Which of 12 crystals of 5 elements has a transverse speed of sound of 2.234 km/s, to within 0.090 km/s? The transverse speed of sound is calculated for one candidate after another with PBEsol in the unnamed code. From earlier calculations, mean nearest-neighbour distance is already known for each candidate:

| candidate | mean nearest-neighbour distance (Å) |
|---|---|
| BeCu2GeTe3Se (P1) | 2.37 |
| ScGaSiGeO7 (P1) | 1.75 |
| AlAgSiTe3Se (P1) | 2.47 |
| Ba2Fe2H2Se2O (I4/mmm) | 2.43 |
| Zn3Ga3Sb2AsS3 (Cm) | 2.40 |
| TiZn3NiSiO8 (R3m) | 1.83 |
| TiSiGeSnO8 (Imm2) | 1.86 |
| BaSrCa2Sb2O (I4mm) | 2.78 |
| MgZnGeSnO6 (R3) | 1.95 |
| ZnHg3Te2SeS (Cm) | 2.56 |
| CuAgHgSnSe4 (I-4) | 2.47 |
| CdCu2SnSeS3 (Cm) | 2.34 |

Guiding the choice is a rule from earlier results for crystals of 5 elements: as mean nearest-neighbour distance rises, transverse speed of sound mostly falls.

A first calculation on MgZnGeSnO6 yields 3.317 km/s.

Too high. Next is CdCu2SnSeS3, whose mean nearest-neighbour distance of 2.34 Å is larger, with a result of 2.172 km/s.

That matches 2.234 km/s closely enough, so the search stops after two runs.